The aim is to find the biaxial strain in the (001) plane at which the volume per atom of TiTaO4 (P-42_1m) reaches 11.43 Å³, within 0.02 Å³. Calculations with MACE-MPA-0 in MACE are used to answer this. Runs can be carried out at -2.25, -1.5, -0.75 and 0 %, and at no other settings.

The search begins at 0 %, where the result is 11.48 Å³. It is known that stretching a crystal usually gives it more volume. With the current value too high, the search therefore continues at -1.5 %, where the result is 11.31 Å³.

Drawing a straight line through the two most recent results puts the target near -0.44 %. The closest setting that can be used, -0.75 %, yields 11.40 Å³. The target 11.43 Å³ falls between the results for -0.75 % and 0 %, which are adjacent settings. Both miss the tolerance. Closest: -0.75 %, at 11.40 Å³. A straight line between the two results crosses the target near -0.47 %.